At which biaxial strain in the (001) plane does W3Mo3B2P2 (Amm2) attain a density of 12.156 g/cm³ (tolerance 0.020 g/cm³)? This is addressed with PET-MAD-S 1.6 calculations performed in UPET. Calculations are available only at the following settings: -2, -1, 0, +1 and +2 %.

The first setting, 0 %, yields 12.017 g/cm³. The current value is too low. Since stretching a crystal usually lowers its density, the next run uses −2 % and gives 12.237 g/cm³. From a straight line through the last two runs, the target lies at about −1.3 %. The run at −1 %, the closest available setting, gives 12.144 g/cm³. This lies within the tolerance, and the search ends.

All runs described above are listed below in the order performed.

```
strain (%)  density (g/cm³)
0                    12.017
−2                   12.237
−1                   12.144
```